**Which pressure gives MnPd (C2/m) the lattice parameter c we want**

The question here is at which pressure the lattice parameter c of MnPd (C2/m) reaches 4.398 Å, within 0.003 Å. We answer it with PBEsol calculations in VASP 6.6.1. The available settings are 0, 3, 6 and 12 GPa, and no others can be run.

Starting at 3 GPa, we get 4.413 Å.
We know that pressure usually shortens the lattice parameters. With the current value too high, that points toward 6 GPa, which comes out at 4.399 Å.
This falls inside the tolerance, so the search is finished.